### Search over biaxial strain in the (010) plane for a specified strain normal to the plane of WMo3Te8 (Pmm2)

At what biaxial strain in the (010) plane does WMo3Te8 (Pmm2) have a strain normal to the plane of 0.889 %, within 0.080 %? This is determined by calculation, using rev-vdW-DF2 in VASP 6.6.1. Calculations can only be run at the following settings: -1.6, -0.8, +0.8 and +1.6 %.

We began at +0.8 %, which gives −0.411 %.

Because a crystal that is stretched in a plane usually gets thinner across it, a value that is too low points towards −1.6 %. That setting is run next and yields 0.835 %.

The value falls within tolerance, which concludes the search after two runs.